The task was to determine at which share of Si replaced by Ge Si5SnC6 (Cm) has a longitudinal speed of sound of 8.1 km/s to within 0.1 km/s. I answered it with PET-OMAD-S runs in UPET. My runs are restricted to a fixed set of settings, namely 0, 20, 60, 80 and 100 %.

The first run, at 0 %, gave 9.7 km/s. Because the first result was too high at the extreme setting, only one side of the range is left to search. I took 60 % next and obtained 8.1 km/s. The result lies within the tolerance of the target, so no further runs are needed.